Solution: choosing the biaxial strain in the (001) plane that gives InP (zinc blende) its wanted in-plane stress

Question: which biaxial strain in the (001) plane gives InP (zinc blende) an in-plane stress of -0.34 GPa, within 0.08 GPa? It is answered by runs with GFN1-xTB in tblite. At settings other than -1, -0.5, +0.5 and +1 %, no runs are possible.

Starting at -1 %, the result is -0.79 GPa. Next step: +0.5 %, chosen because the value is too low and more stretching needs more tensile stress. This run gives 0.38 GPa.

A straight line through the last two runs reaches the target at about -0.42 %. The nearest available setting is -0.5 %, which gives -0.39 GPa. Here the result meets the target of -0.34 GPa within the tolerance, and the search is finished.

Listed below, in order of execution, are the runs described so far.

```
strain (%)  in-plane stress (GPa)
-1                          -0.79
0.5                          0.38
-0.5                        -0.39
```